Which of 12 crystals of space group I-4 has a Debye temperature of 284.1 K, within 10.0 K? I calculate the Debye temperature candidate by candidate with MACE-MPA-0 in MACE.

Before starting, I collect the known mean nearest-neighbour distance of each candidate from earlier calculations in a table.

```
candidate    mean nearest-neighbour distance (Å)
BPS4                                        1.96
Tl2CuAgS4                                   2.42
InB4Sb4P                                    2.20
BeCdSnPbAs4                                 2.44
MgHgGe2As4                                  2.53
Be2GeSnAs4                                  2.34
Al4AsP3O16                                  1.61
Zn4BeSe5                                    2.37
Mg2SiSnN4                                   1.90
Cu4SiGeO8                                   1.78
BeAg2SnSe4                                  2.40
ZrHfSiGeO8                                  1.80
```

For crystals of space group I-4, earlier results show the mean nearest-neighbour distance and the Debye temperature mostly moving in opposite directions: a larger mean nearest-neighbour distance, a lower Debye temperature. I choose the candidates with this in mind. For the first candidate, ZrHfSiGeO8, the result is 564.7 K. Too high. The next candidate has a larger mean nearest-neighbour distance: BeCdSnPbAs4 (2.44 Å). The result is 205.9 K. Drawing a straight line through the last two results gives a mean nearest-neighbour distance of about 2.30 Å for the target. Of those left, Be2GeSnAs4 is closest, at 2.34 Å. The result is 321.1 K. A straight line through the last two results puts the target at a mean nearest-neighbour distance of about 2.37 Å. Among the remaining candidates, Zn4BeSe5 comes nearest (2.37 Å). It gives 288.5 K. That matches the target of 284.1 K within the tolerance, and I stop after four runs.